**Matching a target effective electron mass within a set of crystals that contain germanium**

Which of 13 crystals that contain germanium has an effective electron mass of 0.154 mₑ (tolerance 0.030 mₑ)? Candidates are evaluated sequentially with PBEsol in SIESTA.

The band gap of the candidates, known from previous calculations, is listed below.

```
candidate     structure  band gap (eV)
Si2GeSnO8            P2          2.675
SiGe3N4O2            P1          3.089
SiGe4SnN8            Pm          1.710
SiGeO4             P6_3          4.206
SiGe3O8             R-3          1.470
TlAgGeF6          F-43m          2.815
ZrSi2GeO8            Pm          1.377
HfGeO4           P6_3mc          4.934
Hf3Si2GeN8           Pm          1.652
HfGeO4             Fmmm          3.914
ZnCdGeO4         Pmc2_1          0.965
Zn2Cd2GeSnO8       Pmm2          0.446
GePbO2           Cmc2_1          1.306
```

For crystals that contain germanium, a larger effective electron mass is mostly found together with a larger band gap, according to earlier results. Candidates are chosen accordingly.

1. The search starts with ZrSi2GeO8: 0.661 mₑ.
2. Since the result is too high, the next candidate has a smaller band gap. Zn2Cd2GeSnO8, with 0.446 eV, gives 0.149 mₑ.

This crystal meets the criterion. The search ends after two runs.